**Setting the number of layers to obtain a target electron affinity for SiH (P-3m1)**

Using GPAW 26.7.0 and r2SCAN, we look for the number of layers at which the calculated electron affinity of SiH (P-3m1) equals 2.822 eV, allowing a deviation of 0.009 eV. The crystal structures used here had been relaxed beforehand with r2SCAN+D3(BJ). Keep in mind that runs are available only at 1, 2, 3 and 5 layers, so the answer has to be one of these values.

We begin with a run at 3 layers, which gives 2.942 eV.

Because the result is too high and a single run says nothing about the direction, we add a run at 2 layers. The result is 2.905 eV.

The last step went in the right direction but not far enough, so we go on to 1 layer, which gives 2.817 eV.

Since the value now falls within the tolerance, no further runs are needed, and the search finishes after three runs.